### Identifying a crystal with a specified band gap among crystals that contain boron

Among 10 crystals that contain boron, one with a band gap of 4.166 eV within 0.200 eV is sought. Each candidate is calculated separately using PBEsol in GPAW. All structures used here had previously been relaxed with rev-vdW-DF2. Known values of mean atomic mass for each candidate are given in the table.

| candidate | mean atomic mass (u) |
|---|---|
| B6PN5 (R32) | 14 |
| B2PN (P-6m2) | 17 |
| BN (zinc blende) | 12 |
| BN (P-6m2) | 12 |
| NaAgB2C2 (P-3m1) | 29 |
| InBN2 (P3m1) | 38 |
| InAgB2C2 (P-3m1) | 45 |
| ScBN2 (P3m1) | 21 |
| B8PN7 (Fmm2) | 13 |
| AlB3N4 (Pm) | 14 |

For crystals that contain boron, earlier results indicate that the band gap is mostly smaller when the mean atomic mass is higher. This rule guided the next choice. The search begins with InBN2, which gives 0.000 eV. Too low a value calls for a lower mean atomic mass. The next candidate, BN (zinc blende) with 12 u, gives 4.285 eV. The search ends here, as this crystal fits the target. In total, two runs were made.